### Search across crystals that contain oxygen for a given band gap

Target: a band gap of 5.767 eV, within 0.100 eV, among 8 crystals that contain oxygen. Candidates are calculated sequentially with PBE in ABINIT 10.8.3. The geometries used here were obtained from an earlier relaxation with PBEsol. For all candidates, the mean atomic mass is available in advance:

```
candidate         mean atomic mass (u)
ScTaO4 (Cmmm)                     48.3
SiCO4 (C222_1)                    17.3
YAl3O6 (R-3)                      26.6
Al3InO6 (R3)                      29.2
Hf2NbSnO8 (Amm2)                  58.0
Ca6SnO8 (Fm-3m)                   32.5
TiGeO4 (P6_3mc)                   30.7
HfO2 (P2_1/c)                     70.2
```

In earlier results for crystals that contain oxygen, crystals whose mean atomic mass is higher mostly have a band gap that is smaller. This trend steers the search.

The calculation for Hf2NbSnO8, the first candidate, yields a band gap of 0.000 eV.

Since the value is too low, SiCO4 is tried next because of its lower mean atomic mass of 17.3 u. Its result is 6.625 eV.

A straight line through the last two results puts the target at a mean atomic mass of about 22.6 u. Of the remaining candidates, YAl3O6 comes closest (26.6 u), and it gives 5.131 eV.

The search ends here without a match. On the basis of the results so far and the rule guiding the search, the wanted crystal should have a mean atomic mass between 17.3 u and 26.6 u, but none of the candidates not yet calculated falls in that range. The closest result was that of YAl3O6, at 5.131 eV.